**Selecting from crystals that contain niobium by shear modulus**

Our target is a shear modulus of 13.3 GPa, with a tolerance of 3.0 GPa. The candidates are 9 crystals that contain niobium. We compute their shear moduli one by one with PET-MAD-S 1.6 in UPET. Before starting, we collect the formation energy of each candidate. These results come from earlier calculations and appear in the table below.

```
candidate,formation energy (eV/atom)
TaNb3As2P2 (Pmm2),-0.9034
TiTa2NbAl12 (Pmmm),-0.4168
NbMo3N4 (C2/m),-0.6814
Ta2NbRu3 (P4/mmm),-0.3291
Nb2WMo2 (C2/m),-0.0423
Nb7V (I4/mmm),0.0164
Nb3CN2 (C2/m),-1.0265
Nb4C3N (Pm-3m),-0.8036
Nb4AsP3 (Cc),-1.0226
```

Earlier results give us a guide for crystals that contain niobium. In them, the formation energy and the shear modulus mostly move in opposite directions. So a higher formation energy points to a lower shear modulus. The first candidate is NbMo3N4. Its shear modulus comes out as 169.5 GPa. We are above the target. We therefore move to a higher formation energy. The candidate Nb7V has 0.0164 eV/atom and gives 13.9 GPa. This lies within the tolerance. The search therefore stops at this crystal.